# Search for a target Young's modulus among crystals of space group Pm-3m that contain tellurium

Among 12 crystals of space group Pm-3m that contain tellurium, one with a Young's modulus of 83.59 GPa within 3.00 GPa is sought. Candidates are calculated one after another using PBE in VASP.

Earlier calculations give the formation energy of each candidate, as listed in the following table.

\begin{tabular}{lr}
\hline
candidate & formation energy (eV/atom) \\
\hline
Ge4TeS3 & -0.083 \\
BaCd3Te4 & -0.484 \\
Sn3PbTe4 & -0.316 \\
Y4PTe3 & -1.352 \\
K8Te3Se & -1.044 \\
SnPb3Te4 & -0.379 \\
Ge4Te3S & -0.039 \\
Na3TlTe3 & -0.513 \\
Li3TlTe3 & -0.497 \\
Ba4TeSe3 & -1.990 \\
Pb4Te3S & -0.390 \\
Pb4TeS3 & -0.444 \\
\hline
\end{tabular}

Earlier results for crystals of space group Pm-3m that contain tellurium show that those with a higher formation energy mostly have a higher Young's modulus. This trend guides the choice of candidates.

Calculated first, Ba4TeSe3 has a Young's modulus of 49.75 GPa. As the result falls short of the target, the next candidate has a higher formation energy. This is Y4PTe3, at -1.352 eV/atom, which gives 83.47 GPa. With its result inside the tolerance, this crystal is the one sought, and no further candidates are examined.